Using SevenNet-l3i5 in SevenNet, we will calculate the elastic constant C33 of 12 crystals that contain nitrogen one by one until we find one at 280.56 GPa, allowing a deviation of 20.00 GPa. From earlier calculations we already know the volume per atom of each candidate. The table lists them.

```
candidate          volume per atom (Å³)
HfTi2CN2 (I4mm)                   10.67
Hf3CrMo2N6 (P3m1)                 10.83
Y2ScAlN4 (I4/mmm)                 12.81
ZrCrN2 (P-6)                      10.96
Ta2MoN3 (P-6m2)                   10.68
ZrHf2NbN4 (I-4m2)                 11.66
ZrWMo2N4 (P-3m1)                  10.82
GaAlN2 (P3m1)                     11.17
Nb3N2 (R-3m)                      12.70
AlInSbN (R3m)                     22.28
Ga2InSbN4 (P-42m)                 14.18
Ta3W3C2N (P3)                     13.09
```

For crystals that contain nitrogen, earlier results show a common pattern: when the volume per atom is larger, the elastic constant C33 is mostly lower. Let's use that to pick candidates. First on the list is GaAlN2, which gives an elastic constant C33 of 351.08 GPa. The value lies above the target. A crystal with a larger volume per atom is therefore next: Nb3N2, whose volume per atom is 12.70 Å³. It gives 294.02 GPa. Here we have found the crystal we wanted, after two runs.